**Finding the biaxial strain in the (010) plane at which BN (Fmm2) reaches a target minimum direct gap**

The aim was to find the biaxial strain in the (010) plane that brings the minimum direct gap of BN (Fmm2) to 4.627 eV, within a tolerance of 0.010 eV, on the basis of LDA calculations carried out in Elk. The crystal structures used in these calculations had previously been relaxed at the rev-vdW-DF2 level. Runs can be carried out only at -3.6, -2.4, -1.2 and 0 %, with no intermediate settings.

The search starts at 0 % with a result of 4.360 eV.

With the first run placed at one end of the range of settings and its result too low, all remaining candidates lie on a single side. Among them, -1.2 % comes next, and it gives 4.445 eV.

From a straight line through the last two points, the target should lie at roughly -3.8 %. The run at -3.6 %, the nearest setting available, yields 4.620 eV.

The result lies close enough to 4.627 eV to fall within the tolerance, and no further runs are needed.